The question for Al3As2P (Imm2) is at which strain along [100] under uniaxial stress its volume per atom reaches 22.474 Å³, within 0.020 Å³. We are answering it with PBE calculations in VASP 6.6.1. The available settings are -1, 0, +1 and +2 %, and nothing in between can be run.

We started at 0 % and got 22.600 Å³. Our current value is too high, and stretching a crystal usually gives it more volume. That tells us which side to search, so the next setting was -1 %, giving 22.482 Å³. We are now within the tolerance of the target, so no further runs are needed. In total the search took two runs.